At which biaxial strain in the (0001) plane does Sc3GaO6 (R3) have a density of 4.558 g/cm³, within 0.010 g/cm³? The calculations below, done with PET-OMAD-S in UPET, answer this. The setup allows runs at -2, -1, 0, +1 and +2 % and at no other settings.

Starting at 0 % gives 4.513 g/cm³.

The value so far is too low. Since stretching a crystal usually lowers its density, the next run was -2 %, which gave 4.607 g/cm³.

A straight line through the last two runs reaches the target at about -1.0 %. The nearest available setting is -1 %, which gives 4.561 g/cm³.

That is close enough to 4.558 g/cm³, so no further runs are needed.